Search among crystals that contain silicon for a wanted density

Among 10 crystals that contain silicon, one with a density of 4.2 g/cm³ to within 0.2 g/cm³ was sought. Candidates were calculated one at a time with r2SCAN in VASP 6.6.1. Each candidate's mean atomic mass, known before the search, is shown below.

```
candidate         structure  mean atomic mass (u)
Ni3WSi3Ge                Pm                    65
TiSi3O8                P3m1                    22
SiGeO4                   Pc                    27
SiPb2              fluorite                   147
ZrSi5Ge4C2               Cm                    46
Si4Ge4PbC               R3m                    62
Ti2Ta2NbVSi12            C2                    52
HfTi7Si8                 Pm                    46
ZnSiPb             P6_3/mmc                   100
NbCoSi         half-Heusler                    60
```

Earlier results for crystals that contain silicon show that those with a higher mean atomic mass mostly have a higher density. This trend guided the choice of candidates.

1. First in line is Ti2Ta2NbVSi12, yielding 6.2 g/cm³.
2. As the value is above the target, TiSi3O8 is chosen next for its lower mean atomic mass of 22 u, and it gives 1.9 g/cm³.
3. Since the value is below the target, the next choice is ZrSi5Ge4C2, whose mean atomic mass is higher at 46 u. The result is 4.2 g/cm³.

This matches 4.2 g/cm³ within the tolerance, and the search ends with this crystal.